The ionisation energy of Sn2TeSe (single layer) should come to 4.70 eV, within 0.02 eV. Runs with r2SCAN in VASP search for the biaxial strain in its plane that gives it. Runs are possible only at -1, 0, +1 and +2 %.

A first run at 0 % yields 4.42 eV.

This is below the target. With a single run the direction is unclear, so -1 % is tried next: 4.27 eV.

A straight line through the two latest runs hits the target at about +1.9 %. At +2 %, the nearest available setting, the result is 4.69 eV.

The target, 4.70 eV, is reached within tolerance, so the search ends here after three runs.